At which pressure does the mean nearest-neighbour distance of Ta3Ru5W2 (P2/m) come to 2.6189 Å, within 0.0020 Å? Calculations with PBE in VASP answer this. Runs are possible at 0, 4, 8, 12 and 16 GPa and at no other setting.

A first run at 0 GPa gives 2.6396 Å.

The value so far is too high. Since pressure usually brings the atoms closer together, the next run moves to 4 GPa, which gives 2.6290 Å.

Drawing a straight line through the last two results gives about 7.8 GPa for the target. The closest setting that can be run is 8 GPa. It gives 2.6190 Å.

With 2.6190 Å at 8 GPa, the target of 2.6189 Å is met after three runs.